# Crystals that contain tin selected by their maximum zone-centre phonon frequency without LO shift

One by one, 15 crystals that contain tin are calculated with PBEsol in the unnamed code, with the goal of finding a maximum zone-centre phonon frequency without LO shift of 413.4 cm⁻¹ within 30.0 cm⁻¹. As a starting point, the following table gives the volume per atom of each candidate, taken from earlier calculations.

| candidate | structure | volume per atom (Å³) |
|---|---|---|
| Li2CdSnS4 | Pmn2_1 | 22.34 |
| Ti12TlSnPb2 | P-6m2 | 17.71 |
| CaSn2Sb2 | P-3m1 | 30.90 |
| InCu6Sn | P-6m2 | 13.73 |
| BaSrHfSnO6 | P4/nmm | 13.91 |
| BaSnO3 | cubic perovskite | 14.01 |
| Sr2CaGa3Sn3H3 | R3 | 20.71 |
| CdAg2SnTe4 | I-42m | 32.82 |
| SnS | rock salt | 23.64 |
| Mg2SnO4 | Imma | 11.61 |
| Cu2AuPd6Sn3 | Pmmm | 15.54 |
| Si5Sn3 | Amm2 | 24.89 |
| MgSnO3 | R-3 | 11.35 |
| MgSn2Sb2 | R-3m | 27.67 |
| Pt7Sn | Fm-3m | 15.55 |

The choice of candidates is guided by earlier results for crystals that contain tin, in which a larger volume per atom usually came with a lower maximum zone-centre phonon frequency without LO shift.

Starting with Sr2CaGa3Sn3H3, we obtain a maximum zone-centre phonon frequency without LO shift of 1216.8 cm⁻¹. As the value is too high, the next candidate should have a larger volume per atom. For CdAg2SnTe4, with 32.82 Å³, the calculation gives 179.0 cm⁻¹. From a linear estimate based on the last two results, the target should lie at a volume per atom near 30.08 Å³. The nearest remaining candidate, CaSn2Sb2 at 30.90 Å³, gives 120.8 cm⁻¹. For CaSn2Sb2, the value moved the wrong way despite its volume per atom, which shows that other factors play a part. The search goes on. Being below the target, this result leads us to Si5Sn3, which has a smaller volume per atom of 24.89 Å³. The calculation returns 433.7 cm⁻¹. That crystal meets the target within the tolerance, so the search concludes here, having taken four runs.